## Target elastic constant C11 in crystals of space group P-3m1

Search among 10 crystals of space group P-3m1 for an elastic constant C11 of 50.90 GPa (tolerance 5.00 GPa). Each candidate run separately, CHGNet 0.3.0 in the chgnet package. From earlier calculations, mean nearest-neighbour distance is already available for each candidate:

```
candidate  mean nearest-neighbour distance (Å)
Pb3Te2Se                                3.1915
BaCd2P2                                 2.8115
Sn3Te2Se                                3.1130
NaCrS2                                  2.5427
Gd2O3                                   2.3321
La2O3                                   2.4397
Sr2MnPbO6                               2.1143
Tl2SnF6                                 2.2288
Sr2MnGeO6                               2.0895
Sr2MnSnO6                               2.1071
```

Guide for the search: in earlier results for crystals of space group P-3m1, elastic constant C11 mostly falls as mean nearest-neighbour distance rises, a larger mean nearest-neighbour distance going with a lower elastic constant C11. Start with Sr2MnPbO6: 95.95 GPa. Too high, so the search moves to a larger mean nearest-neighbour distance. Gd2O3, with 2.3321 Å, gives 238.02 GPa. Away from the target with Gd2O3, contrary to what mean nearest-neighbour distance suggested. Continuing the search. To lower the result, the next candidate needed a larger mean nearest-neighbour distance. Pb3Te2Se, with 3.1915 Å, gave 35.39 GPa. Linear estimate puts the mean nearest-neighbour distance at about 3.1257 Å, so Sn3Te2Se (3.1130 Å) is next. It gives 25.62 GPa. Against the heuristic: Sn3Te2Se is further from the target. Mean nearest-neighbour distance is not all that counts. Continuing. To bring the result up, BaCd2P2 is calculated next, with a smaller mean nearest-neighbour distance of 2.8115 Å. It gives 54.31 GPa. Accepted as the crystal looked for. Total: five runs.